CP2K 2026.2 calculations with PBE guide the search. The target is a band gap of 2.31 eV for BaTiO3 (Amm2), within 0.01 eV. We vary the biaxial strain in the (010) plane. Only a fixed set of settings is available: -4.5, -3, -1.5 and 0 %.

The search starts at 0 %, with a result of 2.37 eV. The first run used a setting at one end of the range and gave a value that is too high. Only settings on one side remain. The next run therefore uses -1.5 %, which gives 2.34 eV.

We draw a straight line through the last two results. It hits the target near -3.0 %. We run at -3 %, the closest setting, and get 2.31 eV. This lies within the tolerance of the target, so the search ends.